**Crystals of space group P-4m2: screening by bulk modulus**

Which of 10 crystals of space group P-4m2 has a bulk modulus of 34.1 GPa, within 4.0 GPa? Candidates are calculated one at a time with optB88-vdW in CP2K. From earlier runs, the mean nearest-neighbour distance of each candidate is as follows.

```
candidate  mean nearest-neighbour distance (Å)
SiSnC2                                   1.999
GaAlAs2                                  2.487
AlGaBi2                                  2.795
GaBP2                                    2.130
GaAlP2                                   2.381
LiInSe2                                  2.558
In2AsP                                   2.625
Pt2BrN                                   2.204
YGaN2                                    2.097
Pt2NCl                                   2.162
```

Guiding the choice: in earlier results for crystals of space group P-4m2, those with a larger mean nearest-neighbour distance mostly had a lower bulk modulus.

1. A first calculation on Pt2NCl returns 126.5 GPa.
2. The result lies above the target, so the search moves to a larger mean nearest-neighbour distance. AlGaBi2, at 2.795 Å, gives 36.4 GPa.

Close enough to 34.1 GPa. This crystal is the one, found after two runs.